We look for a crystal with a Drude plasma energy of 6.61 eV, within 0.09 eV. There are 9 crystals of space group P4/mmm to choose from. Each candidate is calculated on its own, with AM05 in VASP 6.6.1.

We already know the volume per atom of every candidate from earlier calculations:

```
candidate	volume per atom (Å³)
CuAu	14.2
AgAu	16.7
NbRh	15.2
AlNi	11.7
ZnNi	11.5
NiRu	11.8
AuPd	15.6
Al2NiRu	12.5
NiCu	10.8
```

For crystals of space group P4/mmm, earlier results show that a larger volume per atom mostly goes with a higher Drude plasma energy. We use this to pick the next candidate.

For Al2NiRu, the first candidate, the Drude plasma energy is 5.05 eV. This falls short. We try AuPd, with a larger volume per atom of 15.6 Å³. It gives 6.59 eV. So this crystal is the one we wanted. We stop.